Which of the 15 crystals that contain vanadium reaches an elastic constant C11 of 270.3 GPa, within 20.0 GPa? To answer this, PET-OMat-S calculations in UPET 0.3.1 are run for one candidate at a time. Listed below is the volume per atom of every candidate, as obtained in earlier calculations.

| candidate | structure | volume per atom (Å³) |
|---|---|---|
| VFeP | half-Heusler | 12.62 |
| VAu3 | Cu3Au type | 17.53 |
| V2Al | P4_2/mnm | 14.03 |
| Ta2VC3 | I4/mmm | 10.64 |
| Zr4VN5 | R-3m | 11.50 |
| Ta3V3N4 | P4mm | 11.14 |
| VMoCl2F6 | Fm-3m | 14.20 |
| V3Al3As8 | R3 | 25.36 |
| Zr2Ta2VN5 | P-6m2 | 11.02 |
| TiTaVC3 | P3m1 | 10.17 |
| ZrVN2 | P-6m2 | 10.31 |
| VMoC2 | R-3m | 9.71 |
| LaVZn2 | P4/mmm | 19.94 |
| VWB4 | P-6m2 | 8.82 |
| VFeO3 | R32 | 10.63 |

Among crystals that contain vanadium, a larger volume per atom has mostly gone with a lower elastic constant C11 in earlier results. The choice of candidates follows this trend. A first calculation, for Ta2VC3, yields an elastic constant C11 of 563.2 GPa. The value lies above the target, so the search turns to a larger volume per atom and takes VAu3, at 17.53 Å³. This gives 129.8 GPa. The last two results, joined by a straight line, point to a volume per atom near 15.30 Å³. Next is VMoCl2F6, whose volume per atom of 14.20 Å³ is closest, and it gives 170.1 GPa. Since the result is below the target, the next candidate has a smaller volume per atom. The choice is Zr4VN5 (11.50 Å³), which gives 389.9 GPa. According to a straight line through the last two points, a volume per atom of about 12.97 Å³ should meet the target. The closest remaining choice, VFeP at 12.62 Å³, gives 357.4 GPa. A straight line through the last two results puts the target at a volume per atom of about 15.62 Å³. Of those left, V2Al comes nearest (14.03 Å³), and it gives 251.2 GPa. That value lies close enough to 270.3 GPa, and this crystal ends the search after six runs.